### Finding the right share of P replaced by As for the density of GaIn3P4 (Amm2)

Our aim was to tune the share of P replaced by As until the density of GaIn3P4 (Amm2) came within 0.04 g/cm³ of 5.51 g/cm³. All runs were done in the unnamed plane-wave code with PBEsol. The runs were limited to 0, 25, 50, 75 and 100 %, so no other settings were available to us.

The first run, at 25 %, gives 4.89 g/cm³. This is lower than we want, and we need a second point to see which way to go. At 0 % we get 4.65 g/cm³.

The linear estimate from the last two runs is about 90 %. We used 100 %, the nearest available setting, which gives 5.53 g/cm³. That lies within the tolerance of the target, so no more runs are needed.

Here are all of the runs from this section, listed in the order they were carried out.

```json
[
  {"share replaced (%)": 25, "density (g/cm³)": 4.89},
  {"share replaced (%)": 0, "density (g/cm³)": 4.65},
  {"share replaced (%)": 100, "density (g/cm³)": 5.53}
]
```